Task: pick out, from 13 crystals of three elements, one with a bulk modulus of 262.88 GPa (within 7.00 GPa). The bulk modulus comes from r2SCAN runs in the unnamed code, one crystal per run.

We start from known values. Earlier calculations give the volume per atom listed here for each candidate.

| candidate | structure | volume per atom (Å³) |
|---|---|---|
| TaNb2W | Heusler | 17.35 |
| SnPb2S3 | P-3m1 | 25.96 |
| ZnCdO2 | P3m1 | 13.91 |
| SnSiO4 | Cmmm | 9.85 |
| NiCuRu | P3m1 | 12.04 |
| AlCu2Pt | I-4m2 | 12.99 |
| TiAl2Rh | P4/mmm | 14.72 |
| HfNbN | P3m1 | 14.47 |
| ZnCr2O4 | I4_1/amd | 10.27 |
| CuInS2 | P-4m2 | 21.22 |
| Cu3AgO2 | R-3m | 14.11 |
| La4BiSb3 | Pm-3m | 35.72 |
| Sc3CoCu2 | P-3m1 | 16.23 |

For crystals of three elements, earlier results link volume per atom and bulk modulus. Where the volume per atom is larger, the bulk modulus is mostly lower. That steers the search.

HfNbN comes first. Its bulk modulus is 225.11 GPa. Too low. The next candidate should have a smaller volume per atom. We take SnSiO4 (9.85 Å³), which gives 259.43 GPa. That matches 262.88 GPa. The search ends after two runs.